The band gap of 15 crystals of space group Cm is calculated one candidate at a time, with PBE in GPAW, until one reaches 2.305 eV within 0.090 eV. Before these calculations, each structure was relaxed with PBEsol. Known mean atomic mass of the candidates:

```
candidate   mean atomic mass (u)
Al5As4P                       47
GaIn4As2P3                    77
Al2Ga3InP6                    47
ZnCd3HgS5                     76
GeSnSb4Te8                   121
Tl3AsSe2S                    125
HgPb5Te5S                    159
FeNi3B4                       34
TaNbP2                        84
ScGa2BN4                      31
Bi3SbTe3S3                   123
ZrTi3O8                       30
HfSnSe2S2                     87
Sc2AlGaN4                     30
Mg2ZnHgS4                     55
```

Among crystals of space group Cm, those with a higher mean atomic mass have mostly had a smaller band gap in earlier results, and the search uses this.

First candidate: TaNbP2. Its band gap comes out as 0.000 eV. The value falls short of the target, so the next candidate has a lower mean atomic mass. ZrTi3O8, at 30 u, gives 2.325 eV. That is close enough to the target, and this crystal is the one looked for.